Which of these 16 crystals that contain tellurium has a Debye temperature of 193.42 K, within 9.00 K? The Debye temperature is calculated with PBEsol in the unnamed plane-wave code, one candidate at a time.

Each candidate's mean atomic mass is already available, as listed here.

| candidate | mean atomic mass (u) |
|---|---|
| Sn2TeSe (R-3m) | 111.00 |
| CuTe (zinc blende) | 95.57 |
| LiAl2AgTe4 (I-4) | 84.90 |
| Zn4Te2SeS (P3m1) | 78.47 |
| Ga3InTe2S4 (Cm) | 70.74 |
| GaCdBiTe (R3m) | 129.68 |
| Mg2GaAgTe4 (I-42m) | 92.08 |
| Hg3TeSeS (P3m1) | 140.07 |
| Ge3Sn3Te3SeS2 (Cm) | 91.66 |
| CdPtTeSe (P4/mmm) | 128.52 |
| Mg2ZnCd2Te5 (R3m) | 97.68 |
| FeTeO4F (C2/c) | 38.06 |
| TeSO6 (R-3) | 31.96 |
| Mg6TeSe5 (C2/m) | 55.69 |
| GaAgTe2 (I-42d) | 108.20 |
| Sn4Te2SeS (P2/m) | 105.13 |

In earlier results for crystals that contain tellurium, the ones with a higher mean atomic mass mostly had a lower Debye temperature. This serves as a guide for the search.

A first calculation for CuTe yields a Debye temperature of 122.21 K.

To bring the value up, a crystal with a lower mean atomic mass is needed. Zn4Te2SeS, with a mean atomic mass of 78.47 u, gives 253.95 K.

The last two results, joined by a straight line, suggest a mean atomic mass of about 86.33 u. Next is therefore LiAl2AgTe4, at 84.90 u, the nearest remaining candidate, giving 190.83 K.

That is close enough to 193.42 K, which makes this the crystal the search was after.